# Finding a crystal with a given maximum atomic spin moment among crystals that contain palladium

Calculations with LDA, run in VASP 6.6.1, are used here to find which of 12 crystals that contain palladium has a maximum atomic spin moment of 1.77 μB, within a tolerance of 0.10 μB, testing one candidate at a time. Before these calculations, each structure was relaxed with another method, PBEsol. Here is the density of states near the Fermi level for each candidate, as found in earlier calculations.

| candidate | DOS within 0.2 eV of the Fermi level (states/eV per atom) |
|---|---|
| FeNi3Pd2 (P4mm) | 1.433 |
| Mn2PdSe2S (P3m1) | 0.508 |
| Fe2CoNi4Pd (Pmmm) | 0.789 |
| MnCo3Pd2Pt2 (Pmmm) | 1.667 |
| Ni6PdPt (Pmm2) | 1.874 |
| Co2Pd (I4/mcm) | 1.313 |
| CoPd (WC type) | 1.069 |
| Mn2Ni3Pd3 (P4mm) | 1.134 |
| Ni7Pd (C2/m) | 1.708 |
| MnPd2Pt2Ru3 (Pmmm) | 1.189 |
| Fe2NiPd (Pmm2) | 0.916 |
| FePd (R-3m) | 0.865 |

Earlier results for crystals that contain palladium show that those with a higher density of states near the Fermi level mostly have a smaller maximum atomic spin moment. This trend guides the choice among the candidates.

We start with MnPd2Pt2Ru3. Its maximum atomic spin moment is 1.36 μB. To bring the value up toward the target, we take CoPd, with a lower density of states near the Fermi level of 1.069 states/eV per atom. Its result is 1.83 μB. This is close enough to the target of 1.77 μB, so this crystal is the one the search was looking for, found after two runs.